## Screening crystals that contain hafnium for a target band gap

Candidates from 13 crystals that contain hafnium are calculated one by one with PBEsol in the unnamed code until one has a band gap of 4.4 eV within 0.2 eV. Earlier calculations give the following values of shortest interatomic distance for the candidates.

```
candidate  structure  shortest distance (Å)
HfGe2       fluorite                  2.753
HfMnF6         Fm-3m                  1.999
HfN        rock salt                  2.251
HfSi2           Cmcm                  2.412
HfO2        fluorite                  2.184
HfB2          P6/mmm                  1.806
HfTiO4      P2_12_12                  1.889
HfSi2       fluorite                  2.677
SrHfO3        I4/mcm                  2.068
HfO2          Pca2_1                  2.030
Hf2PbC      P6_3/mmc                  2.267
Hf3N4          Fd-3m                  2.070
HfO2          rutile                  2.084
```

For crystals that contain hafnium, earlier results indicate that the band gap is mostly smaller where the shortest interatomic distance is larger. This guides the choice. HfMnF6 comes first and gives 4.9 eV. A larger shortest interatomic distance should lower the result, so SrHfO3 (2.068 Å) is calculated next, giving 4.1 eV. A linear estimate from the last two results places the target at a shortest interatomic distance of about 2.042 Å. The closest remaining candidate is HfO2 (Pca2_1), at 2.030 Å, which gives 4.4 eV. The search therefore ends here, with this crystal as the one sought.